### Looking through crystals of space group I-4m2 for the right transverse speed of sound

Here is how I searched 10 crystals of space group I-4m2 for a transverse speed of sound of 1.122 km/s, to within 0.070 km/s. Each candidate was calculated separately with PET-OMAD-S in UPET. From earlier calculations, the volume per atom of each candidate is already known:

| candidate | volume per atom (Å³) |
|---|---|
| SrCuAuGe2 | 19.51 |
| AlIn2SbAs2 | 28.24 |
| Si3GeC2 | 13.20 |
| YGa2N3 | 13.34 |
| MgHg2Te3 | 34.17 |
| Be2CdS3 | 17.20 |
| In2CuAsTe2 | 29.25 |
| Al2InAs2P | 23.62 |
| Si2Ge3Sn | 23.44 |
| GaIn2AsP2 | 24.43 |

Earlier results for crystals of space group I-4m2 show that those with a larger volume per atom mostly have a lower transverse speed of sound, so I used that to guide my choice.

The first crystal I calculated was Al2InAs2P, which gave 2.776 km/s. Too high. Next I took MgHg2Te3, whose volume per atom is larger (34.17 Å³), and got 1.115 km/s. So this one fits, and I did not need to look further.